### A crystal with a chosen density of states near the Fermi level, picked from crystals of space group P-3m1 that contain nitrogen

Target: a density of states near the Fermi level of 0.43 states/eV per atom, within 0.01 states/eV per atom. Candidates: 10 crystals of space group P-3m1 that contain nitrogen. Each is calculated in turn with TPSS in VASP.

Earlier calculations give the mean nearest-neighbour distance of each candidate:

<table>
<tr><th>candidate</th><th>mean nearest-neighbour distance (Å)</th></tr>
<tr><td>Nb2VCN2</td><td>2.1490</td></tr>
<tr><td>WMoN2</td><td>2.1870</td></tr>
<tr><td>CrMoN2</td><td>2.0728</td></tr>
<tr><td>Zr2HfN3</td><td>2.2690</td></tr>
<tr><td>Zr2TiN3</td><td>2.2265</td></tr>
<tr><td>HfMoN2</td><td>2.2297</td></tr>
<tr><td>Hf2TeN2</td><td>2.3361</td></tr>
<tr><td>ZrMoN2</td><td>2.2297</td></tr>
<tr><td>Zr2NbN3</td><td>2.2643</td></tr>
<tr><td>TaNb2CN2</td><td>2.1968</td></tr>
</table>

For crystals of space group P-3m1 that contain nitrogen, earlier results indicate that the density of states near the Fermi level is mostly lower where the mean nearest-neighbour distance is larger. The search uses this to decide which candidate to try. WMoN2 is calculated first. It gives 0.45 states/eV per atom. That is too high. So the next candidate has a larger mean nearest-neighbour distance: TaNb2CN2, with 2.1968 Å. It gives 0.43 states/eV per atom. This crystal meets the target. Done.